**Finding a crystal of the right longitudinal speed of sound among crystals that contain titanium**

The question is which of 11 crystals that contain titanium has a longitudinal speed of sound of 5.69 km/s to within 0.09 km/s. The longitudinal speed of sound is obtained candidate by candidate from PET-OMat-S calculations in UPET. The table below gives the mean atomic mass of each candidate, which is already known.

| candidate | mean atomic mass (u) |
|---|---|
| TiTaCoRu (P4mm) | 97.20 |
| TiTaCrN3 (P3m1) | 53.81 |
| TiMo2SnS8 (C2/m) | 51.25 |
| Cs2MgTiBr6 (P-3m1) | 81.74 |
| BaHfTi2O6 (R3) | 50.75 |
| TiAgIr2 (P4/mmm) | 135.04 |
| ZrTiSi (P-62m) | 55.73 |
| Ti5Co (R-3m) | 49.71 |
| TiCu4Mo (F-43m) | 66.33 |
| TiTaAlW (P4mm) | 109.91 |
| NaTiNCl (R3m) | 30.08 |

To decide which candidate to try, we rely on earlier results for crystals that contain titanium, in which those with a higher mean atomic mass mostly have a lower longitudinal speed of sound.

The search starts with TiMo2SnS8, for which the result is 4.24 km/s. The value is too low. A lower mean atomic mass should help, so we take NaTiNCl, whose mean atomic mass is 30.08 u, and obtain 6.01 km/s. Since the result is above the target, we turn to a crystal with a higher mean atomic mass, namely Ti5Co (49.71 u). It gives 6.14 km/s. The result for Ti5Co moved away from the target, against the rule of thumb, so the mean atomic mass is not all that counts. The search continues nonetheless. Since the result is above the target, we turn to a crystal with a higher mean atomic mass, namely BaHfTi2O6 (50.75 u). It gives 5.66 km/s. This is the crystal we were looking for, so the search ends here after four runs.